The aim is to find the share of Mg replaced by Ca at which MgSe (zinc blende) reaches a refractive index of 2.18, to within 0.01. We use PBEsol calculations, run in the unnamed code. We can only run the calculation at 0, 16.7, 66.7, 83.3 and 100 %.

At 66.7 %, the first run gives 2.06. Too low so far. Since one run gives no direction, we add a run at 100 % and get 2.00. From a straight line through the two latest points, the target should lie near 0 %. At 0 %, the nearest available setting, we get 2.18. That is inside the tolerance for a target of 2.18, so we stop after three runs.